The biaxial strain in the (001) plane needed for a given density of Si2GeSn (Pmm2)

For Si2GeSn (Pmm2), the question is which biaxial strain in the (001) plane gives a density of 4.14 g/cm³, with a tolerance of 0.01 g/cm³. The runs use LDA in VASP. Calculations are available only at 0, +1.5, +3 and +4.5 %.

Starting at +1.5 %, the result is 4.27 g/cm³. So far the value is too high. It is known that stretching a crystal usually lowers its density, and this points to +4.5 % as the next setting. The calculation there gives 4.15 g/cm³. That is close enough to the target of 4.14 g/cm³, and the search stops here.